### Finding the biaxial strain in the (100) plane that sets the mean nearest-neighbour distance of LiTaO3 (C2/c)

This search determines the biaxial strain in the (100) plane that brings the mean nearest-neighbour distance of LiTaO3 (C2/c) to 1.967 Å (tolerance 0.001 Å). Each run is a MACE-MPA-0 calculation in MACE 0.3.16. Runs are available only at -3, -2, -1 and 0 %.

The first run, at 0 %, gives 1.978 Å.

Because stretching a crystal usually moves its atoms apart, a value that is too high calls for a move toward -2 %. That run gives 1.966 Å.

This is within the tolerance, and the search ends.